We are looking for a crystal among 12 crystals that contain manganese with a formation energy of −1.681 eV/atom, give or take 0.070 eV/atom. Each candidate is calculated in turn with PBE in VASP.

Earlier calculations give the mean nearest-neighbour distance for each candidate:

```
candidate	mean nearest-neighbour distance (Å)
MnCdSe2 (R-3m)	2.7607
LaMn2Ge2C (P4/mmm)	2.2927
Sr2MnHgO4 (P4/mmm)	2.2373
Li2MnFeO4 (P2)	2.0015
Li2MnCoP2 (P-4m2)	2.3533
MnFe2Co2 (Fmmm)	2.4398
MnFe2 (Cmmm)	2.4313
Li2MnZnO4 (P-6m2)	1.9131
MnAl (P4/mmm)	2.6146
Mn3Co5 (Im-3m)	2.4701
Zr2MnAl (Heusler)	2.8520
MnCoNi2 (F-43m)	2.4670
```

Earlier results for crystals that contain manganese show that those with a larger mean nearest-neighbour distance mostly have a higher formation energy. We use that to pick the next candidate.

We start with MnCoNi2, which gives 0.056 eV/atom.

Too high, so the next candidate should have a smaller mean nearest-neighbour distance. We take Li2MnZnO4 (1.9131 Å) and get −1.657 eV/atom.

The result falls inside the tolerance, so this crystal is the one we were after.